# Finding the biaxial strain in the (001) plane for a target minimum optical phonon frequency in HfSiO4 (I-4m2)

Target: a minimum optical phonon frequency of 160 cm⁻¹ ± 3 cm⁻¹ for HfSiO4 (I-4m2), by adjusting the biaxial strain in the (001) plane. Calculations: LDA, VASP. Only the settings -1.5, -0.75, 0, +0.75 and +1.5 % are available for runs.

The first run, at 0 %, gives 179 cm⁻¹.

That is too high, and one run does not show which way to go, so a second run is made at +0.75 %. It gives 161 cm⁻¹.

This meets the target of 160 cm⁻¹ within tolerance, and the search ends after two runs in total.